Using PBEsol in the unnamed plane-wave code, we search for the pressure at which the density of Al3Pt2 (P-3m1) equals 10.28 g/cm³, give or take 0.03 g/cm³. Calculations are available only at -2, -1, 0, 0.3, 0.7, 1.5, 3, 5, 7.5 and 10 GPa, so the answer has to be one of these settings.

Starting at −1 GPa, we find 9.80 g/cm³. Because pressure raises the density and the current value is too low, the search moves to 1.5 GPa. The result there is 9.95 g/cm³. A straight line through the last two runs reaches the target at about 7.00 GPa. The nearest available setting is 7.5 GPa, which gives 10.27 g/cm³. That is close enough to 10.28 g/cm³, and the search stops after three runs.